Using Quantum ESPRESSO 7.5 with PBE, we calculate the density of 13 crystals of space group C2/m, one at a time, until one reaches 7.3 g/cm³ within 0.4 g/cm³.

We list the known mean atomic mass for each candidate here.

```
candidate   mean atomic mass (u)
Li3SbAs2O6                  32.4
Au2P3                       97.4
Ta3CrMo2N6                  72.6
Sc2Si2O7                    23.5
Ta2H                       121.0
Cd2As2O7                    44.2
Hf2SiGeO8                   48.8
TaPb2BiS6                   99.7
AlInO3                      38.0
W2Mo                       154.5
YAl3N4                      28.2
K4AgAuBi2                  109.9
AlGa3In2N6                  45.8
```

In earlier results for crystals of space group C2/m, candidates with a higher mean atomic mass were mostly those with a higher density. This informs which one we try next.

1. Starting with Ta2H, we obtain a density of 15.6 g/cm³.
2. The result is above the target. Next is AlInO3, with a lower mean atomic mass of 38.0 u, giving 5.2 g/cm³.
3. By a linear estimate the target lies at a mean atomic mass of about 54.8 u. Hf2SiGeO8 (48.8 u) is the nearest candidate left and gives 7.5 g/cm³.

This is the crystal we were after, which completes the search.